### A wanted effective electron mass and where to find it among crystals of space group I-4

Using r2SCAN in the unnamed code, we calculate the effective electron mass of 13 crystals of space group I-4 one at a time until we find one that reaches 0.414 mₑ within 0.020 mₑ. Each candidate's minimum direct gap is already available from earlier calculations, and the table below sets these values out.

| candidate | minimum direct gap (eV) |
|---|---|
| Ga2CdSe4 | 1.95 |
| LiAl2AgTe4 | 2.37 |
| BeAu2SnS4 | 0.34 |
| Zn2GeSnAs4 | 0.48 |
| ZnIn2Te4 | 1.36 |
| Sc2TaBiO8 | 2.15 |
| Zn4SiSnO8 | 2.41 |
| BeAg2SnS4 | 1.41 |
| Ca2SiGeN4 | 4.31 |
| Cd2SiGeN4 | 2.04 |
| NaGaSnS4 | 2.89 |
| HfSnS4 | 2.05 |
| MgCdPb2P4 | 0.31 |

For crystals of space group I-4, earlier results suggest that the minimum direct gap and the effective electron mass tend to rise together: a larger minimum direct gap mostly comes with a larger effective electron mass. This helps us choose among the candidates. We start with Zn4SiSnO8, whose effective electron mass comes out as 0.293 mₑ. As the last result is too low, we pick NaGaSnS4, whose minimum direct gap of 2.89 eV is larger, and find 0.416 mₑ. Since this is within the tolerance of the target, this crystal is the one we were looking for.